The aim of this search is to identify, among 10 crystals with the zinc-blende structure, one whose minimum direct gap equals 8.456 eV to within 0.100 eV. Each candidate was calculated individually with VASP at the r2SCAN level.

The mean atomic mass of each candidate is already known and is listed below.

| candidate | mean atomic mass (u) |
|---|---|
| TiGe | 60 |
| BP | 21 |
| ScN | 29 |
| CuI | 95 |
| BeO | 13 |
| GaP | 50 |
| ZnSe | 72 |
| CuCl | 49 |
| YSb | 105 |
| RuSi | 65 |

Among crystals with the zinc-blende structure, a higher mean atomic mass has in earlier results mostly gone with a smaller minimum direct gap. The selection of candidates was guided accordingly.

The first candidate is BP, for which the minimum direct gap comes out at 3.647 eV. The result is under the target, so we moved to BeO, a crystal with a lower mean atomic mass (13 u). Its value is 8.486 eV. This is the crystal sought, identified after two runs.